Question: which of the 11 crystals that contain indium has a band gap of 2.7 eV, within 0.1 eV? I calculate the band gap with PBE0 in PySCF 2.15.1, one candidate at a time. The structures were relaxed beforehand with PBEsol, not with the method used here.

The mean atomic mass of each candidate, known before the search:

```
candidate,structure,mean atomic mass (u)
ScInBN3,P3m1,35
GaInN2,P-4m2,53
In3CuP2Te2,P-4m2,91
Al2InSb3,Imm2,89
In4Sb3As,P-43m,112
GaInSb2,P-4m2,107
In2SbAs,P-4m2,107
InBPN,P3m1,43
In4AsN3,P3m1,72
InBN2,P3m1,38
Al3InAs2P2,P-4m2,51
```

In earlier results for crystals that contain indium, mean atomic masses and band gaps mostly move in opposite directions, a higher mean atomic mass with a smaller band gap. That guides which candidate I try. For In4Sb3As, the first candidate, the band gap is 0.0 eV. Below target, so I go to InBPN, with a lower mean atomic mass of 43 u, and get 1.4 eV. That is below the target. I move to a lower mean atomic mass and take ScInBN3 (35 u), which gives 3.0 eV. Taking the last two results as a straight line, the target lies at a mean atomic mass near 36 u, so I calculate InBN2 (38 u) next: 2.6 eV. This crystal meets the target of 2.7 eV, and the search is over.